# Finding the biaxial strain in the (001) plane that gives Zr3Hf2O10 (I4/mmm) a chosen mean nearest-neighbour distance

At what biaxial strain in the (001) plane does Zr3Hf2O10 (I4/mmm) reach a mean nearest-neighbour distance of 2.1975 Å, to within 0.0010 Å? Calculations with MACE-MPA-0 in MACE 0.3.16 answer this. We can run calculations at -1.5, -1, -0.5 and 0 % and at no other settings.

The first run, at 0 %, gives 2.2134 Å. So far the result is too high, and we know that stretching a crystal usually moves its atoms apart. That points to -0.5 % as the next setting. It gives 2.2071 Å. Since the last step fell short of the target while moving the right way, we continue to -1.5 %. The result is 2.1947 Å. The runs at -1.5 % and -0.5 % lie on either side of the target, so the next one is at -1 %, between them, giving 2.2008 Å. Between the neighbouring settings -1.5 % and -1 % the result crosses 2.1975 Å, but neither run is within the tolerance, so no available setting will do. The closest result is 2.1947 Å, from -1.5 %. A linear estimate places the target at about -1.27 %.